Goal: a lattice parameter a of 10.3583 Å for SnS2 (Fd-3m), within 0.0100 Å, by tuning the pressure. Calculations: r2SCAN in VASP. For this, I am restricted to runs at 0, 1, 2 and 3 GPa.

The first run, at 3 GPa, gives 10.2300 Å. The current value is too low, and pressure usually shortens the lattice parameters. That points me to 2 GPa, which came out at 10.2916 Å. The linear estimate from the last two runs is about 0.9 GPa. I used 1 GPa, the closest setting, and got 10.3586 Å. That matches 10.3583 Å within tolerance. Done.